A Young's modulus of 146.20 GPa, within 10.00 GPa, was sought among 10 crystals of three elements by calculating one candidate at a time with r2SCAN in VASP.

The following table gives the mean nearest-neighbour distance of the candidates, taken from earlier calculations.

| candidate | structure | mean nearest-neighbour distance (Å) |
|---|---|---|
| MgVSe2 | C2/m | 2.6857 |
| ThLaAg4 | P6/mmm | 2.9686 |
| MgCdSe2 | R3m | 2.5927 |
| Ca4Se3S | Pm-3m | 2.9415 |
| BaMg2Bi2 | P-3m1 | 3.0778 |
| La2PN | P4/mmm | 2.8652 |
| Zr2AlB6 | R-3m | 2.0100 |
| ThRu3B2 | P6/mmm | 2.3586 |
| CsGeCl3 | cubic perovskite | 2.8513 |
| ZrSiSe | P4/nmm | 2.6968 |

For crystals of three elements, earlier results indicate that the Young's modulus is mostly lower where the mean nearest-neighbour distance is larger. This was taken into account when the candidates were chosen. First, BaMg2Bi2 was calculated, yielding a Young's modulus of 59.59 GPa. This result is too low, so a candidate with a smaller mean nearest-neighbour distance was taken next: La2PN, with a mean nearest-neighbour distance of 2.8652 Å. It gave 142.23 GPa. The result matches the target of 146.20 GPa, and the search among the crystals was ended.